The task is to find the biaxial strain in the (0001) plane at which HfWSiC (R3m) has a Fermi velocity of 3.949 ×10⁵ m/s, to within 0.010 ×10⁵ m/s. The calculations use LDA in GPAW. The structures were not relaxed with the same method: that step was done earlier with PBEsol. Only the following settings are available for runs: -3, -2, -1 and 0 %.

The first run, at -3 %, gives 4.133 ×10⁵ m/s. The result at the extreme setting exceeds the target, which leaves settings on a single side. Of these, -1 % is the next to run, and it returns 3.952 ×10⁵ m/s. We have reached the target of 3.949 ×10⁵ m/s within the tolerance, which ends the search.